Calculations with PET-MAD-S 1.6+D3(BJ) in UPET are used to determine the biaxial strain in the (0001) plane at which MoS2 (P6_3/mmc) has a density of 4.869 g/cm³, to within 0.010 g/cm³. It should be kept in mind that the calculations were restricted to 0, +1.2, +2.4 and +3.6 %.

We begin at 0 %, where the calculation yields 4.962 g/cm³. The current value is too high, and the physics offers a clear guide here: stretching a crystal usually lowers its density. Following this, the search turns to +2.4 %, where the value is 4.776 g/cm³. From a linear estimate based on the last two runs, the target should lie near +1.2 %. A run at the nearest available setting, +1.2 %, gives 4.866 g/cm³. The value falls within the tolerance, and the search stops here, having used three runs.